We search for the isotropic strain that brings the shortest interatomic distance of BN (zinc blende) to 1.544 Å. The tolerance is 0.004 Å. All runs use r2SCAN in the unnamed code. The settings available for runs are -5.31, -2.65, -1.87, -1.26 and 0 %, and no others.

A run at 0 % comes first. It gives 1.563 Å. The current value is too high. The next setting follows from physics, because stretching the lattice lengthens the bonds. We choose -1.26 %. It yields 1.543 Å. This falls within the tolerance of the target value, 1.544 Å. The search ends after two runs. Interpolated, the point where the value equals 1.544 Å lies near -1.197 %.